## Picking a crystal by its transverse speed of sound from crystals that contain germanium

We search 9 crystals that contain germanium for one with a transverse speed of sound of 2.4 km/s, allowing 0.1 km/s either way. Each candidate is calculated on its own, with PBEsol in the unnamed plane-wave code. Here is the mean atomic mass of each candidate, which is already known:

```
candidate  structure  mean atomic mass (u)
WMoSiGe3        Amm2                    88
SiGeSnN4      P2_1/m                    39
Si3Ge            R3m                    39
PdIrGe2       P2_1/c                   111
NaZnGe        P4/nmm                    54
VMoGe4          Cmmm                    73
ZrGeO4          Cmmm                    38
MgGeBi2        I-42d                   129
Ti2MoGe2      P4/mbm                    67
```

Earlier results tell us something useful about crystals that contain germanium: when the mean atomic mass is higher, the transverse speed of sound is mostly lower. This guides which candidate we pick. First we calculate VMoGe4 and get a transverse speed of sound of 3.9 km/s. Since the result is too high, the next candidate should have a higher mean atomic mass. We take PdIrGe2 (111 u) and get 2.4 km/s. We have found our crystal, so the search is finished.